Finding the biaxial strain in the (0001) plane that gives Ge3Sn3N8 (P-6) a wanted minimum direct gap

For Ge3Sn3N8 (P-6), we look for the biaxial strain in the (0001) plane that brings the minimum direct gap to 0.17 eV, within 0.03 eV. Each setting is calculated with PBE, using VASP 6.6.1. Possible runs are restricted to the settings -2.4, -1.2, 0, +1.2 and +2.4 %.

The first run, at 0 %, gives 0.56 eV. The value is above the target. With a single point the direction is not yet known, so we try -1.2 % next and get 0.68 eV. The last step went the wrong way, so the next run is at +1.2 %, on the other side. It gives 0.39 eV. Drawing a straight line through the last two points puts the target near +3.0 %. We run at +2.4 %, the closest setting, and get 0.19 eV. This is within the tolerance, so the search stops here.

For reference, here are the runs described above, listed in the order they were done.

| strain (%) | minimum direct gap (eV) |
|---|---|
| 0 | 0.56 |
| -1.2 | 0.68 |
| 1.2 | 0.39 |
| 2.4 | 0.19 |